The question addressed here is which thickness of a film with (11-20) faces yields a mean nearest-neighbour distance of 1.8489 Å for GaAlN2 (R3m), within 0.0010 Å. It is answered by PET-OMat-S calculations in UPET. Runs are possible at 4.7, 6.3, 7.9 and 9.5 Å only, and no other settings were considered.

A first run at 9.5 Å gives 1.8765 Å. With the first run placed at the extreme setting and its value too high, all remaining candidates lay on one side. Of these, 6.3 Å was calculated next and yielded 1.8557 Å.

The change moved the result towards the target without reaching it, so the setting is advanced further to 4.7 Å. This gives 1.8485 Å. This is within the tolerance of the target, 1.8489 Å, and the search was ended after three runs.